The aim is to find, among 9 crystals that contain sodium, one with a mean nearest-neighbour distance of 1.9462 Å, give or take 0.0200 Å. Candidates are calculated one by one with PBE in VASP 6.6.1.

Already known for all candidates is the mean atomic mass, listed below.

| candidate | structure | mean atomic mass (u) |
|---|---|---|
| NaMnF4 | P2_1/c | 25.7 |
| NaLaHf2O6 | Amm2 | 61.5 |
| Na5Ag3O4 | I4/mmm | 41.9 |
| K2NaWF6 | Fm-3m | 39.9 |
| Na2VZnO4 | P-6m2 | 28.3 |
| NaLiTa2S6 | R3 | 58.4 |
| Na2NbSbO6 | P4/mmm | 35.7 |
| NaBr | NiAs type | 51.4 |
| NaMnP | P4/nmm | 36.3 |

In earlier results for crystals that contain sodium, a larger mean nearest-neighbour distance mostly came with a higher mean atomic mass, so the mean atomic mass serves as a guide.

1. The search opens with NaLaHf2O6, and the result is 2.1412 Å.
2. The result is above the target. Moving to a lower mean atomic mass, we try NaBr (51.4 u), which gives 3.0455 Å.
3. Against the rule of thumb, NaBr took the result further from the target. Clearly mean atomic mass is not the whole story, and we continue. To bring the value down, the search moves to a lower mean atomic mass and takes NaMnF4 (25.7 u), which gives 1.9364 Å.

This crystal meets the target, so the search is done.